Adjusting the biaxial strain in the (001) plane until CsCl (rock salt) has the required in-plane stress

The question is which biaxial strain in the (001) plane gives CsCl (rock salt) an in-plane stress of -0.6 GPa, to within 0.1 GPa. I answered it with PBEsol calculations in Quantum ESPRESSO. Runs are only available at -2, -1, +1 and +2 %.

Starting at -2 %: -0.9 GPa. Since more stretching needs more tensile stress and the value so far is too low, -1 % is the next setting to try. It gives -0.4 GPa. No setting reaches -0.6 GPa within the tolerance. -2 % and -1 % are neighbours and bracket it, but both miss. The closest is -1 % with -0.4 GPa, and a straight line between the two results crosses -0.6 GPa at about -1.4 %.